## Finding the pressure that gives TiMo (R-3m) a prescribed volume per atom

At what pressure does the volume per atom of TiMo (R-3m) come to 16.08 Å³? A result within 0.03 Å³ is accepted, and each run is made with r2SCAN in VASP. The settings at which a calculation may be performed are restricted to 0, 1.5, 3 and 6 GPa.

The first run, at 6 GPa, gives 15.67 Å³. It is known that pressure lowers the volume per atom. With the current value too low, the setting is therefore moved to 3 GPa, and 15.92 Å³ is obtained. From a linear estimate based on the last two results, the target should be reached near 1.1 GPa. The run is therefore made at 1.5 GPa, the closest setting available, and 16.06 Å³ is obtained. The required value, 16.08 Å³, is reproduced within the tolerance, and the search is concluded.

A summary of all runs is given in the following table, arranged in the order in which they were made.

| pressure (GPa) | volume per atom (Å³) |
|---|---|
| 6 | 15.67 |
| 3 | 15.92 |
| 1.5 | 16.06 |